### Which biaxial strain in the (001) plane gives the wanted mean nearest-neighbour distance for PbTe (NiAs type)

This search looks for the biaxial strain in the (001) plane that gives PbTe (NiAs type) a mean nearest-neighbour distance of 3.2666 Å. The tolerance is 0.0030 Å. Each run uses PET-MAD-S 1.6 in UPET. Only -4.5, -3, -1.5 and 0 % can be used. Other settings are not available for runs.

The first run is at 0 %. It gives 3.2876 Å. The value so far is too high. It is known that stretching a crystal usually moves its atoms apart. The next setting is therefore -3 %. It gives 3.2580 Å. The last two runs define a straight line. It meets the target near -2.1 %. The run is made at -1.5 %, the nearest setting, and gives 3.2720 Å. Settings -3 % and -1.5 % are adjacent. One result lies above 3.2666 Å and the other below. Neither falls within the tolerance. The search stops here. The nearest result is 3.2720 Å, from -1.5 %. A straight-line estimate for the target is about -2.1 %.